The task is to find, among 11 films that contain nitrogen, one with an ionisation energy of 5.136 eV, to within 0.080 eV. Each candidate needs its own HSEsol calculation in VASP. A separate PBE relaxation fixed the crystal structures before this step. Earlier calculations give the band gap for every candidate. We collect these values in the following table.

```
candidate,crystal structure,film,band gap (eV)
ScAlGaN3(11-20),P3m1,9.2 Å,2.1
YIn2N3(010),Immm,9.7 Å,1.2
Ge6P2N4O3(110),–,"9 Å, P at the surface",1.2
Sc2GaN3(10-10),P-3m1,10.9 Å,2.0
ScAlN2(001),–,"9 Å, Al at the surface",1.5
Sn3N4(0001),P6_3/m,3.5 Å,2.1
HfNF(100),Pmn2_1,5.0 Å,3.2
AlGaPN(11-20),R3m,3.5 Å,3.4
AlB2N3(100),Imm2,8.2 Å,3.7
Al2PN(11-20),P3m1,5.2 Å,2.2
YScN2(001),–,"9 Å, Y at the surface",1.0
```

Among films that contain nitrogen, those with a larger band gap mostly have a higher ionisation energy in earlier results, and this guides our choice.

First you compute Sc2GaN3(10-10) and get 4.991 eV.

The result lies below the target. You move to a larger band gap and pick ScAlGaN3(11-20) (2.1 eV), which yields 5.095 eV.

The value is close enough to 5.136 eV, so this crystal is the answer.